## Finding the share of S replaced by Se that gives WS2 (single layer) a chosen mean nearest-neighbour distance

In this part I wanted to find out at which share of S replaced by Se the mean nearest-neighbour distance of WS2 (single layer) reaches 2.5526 Å, within 0.0040 Å. To answer this I ran calculations with PBE in VASP. My calculations are limited to the settings 0, 12.5, 62.5, 87.5 and 100 %.

I started at 87.5 % and got 2.5398 Å.
The value was below the target, but with only one run I did not know in which direction to change the setting. I therefore tried 62.5 % next and got 2.5048 Å.
The straight line through the two most recent points meets the target at about 97 %, so I chose 100 % as the nearest possible setting. This gave 2.5602 Å.
My search ended without a suitable setting. The target of 2.5526 Å falls between the results of 87.5 % and 100 %, and since these are neighbours, there is nothing in between to try. The closest result is 2.5602 Å, for 100 %. Interpolating linearly, I would expect the target at about 95 %.